The question considered here is the strain along a shortest lattice vector under uniaxial stress at which In6Se5S (single layer) attains a mean nearest-neighbour distance of 2.6057 Å, with a tolerance of 0.0005 Å. Calculations with PBEsol, carried out in the unnamed plane-wave code, are used to answer it. Calculations are available only at -2, -1, 0, +1 and +2 %.

Initially, a run is made at 0 %. It returns 2.6094 Å. Because stretching a crystal usually moves its atoms apart, a value that is too high points to -1 % as the next setting. This run gives 2.6058 Å. This is within the tolerance of the target, and the search ends here.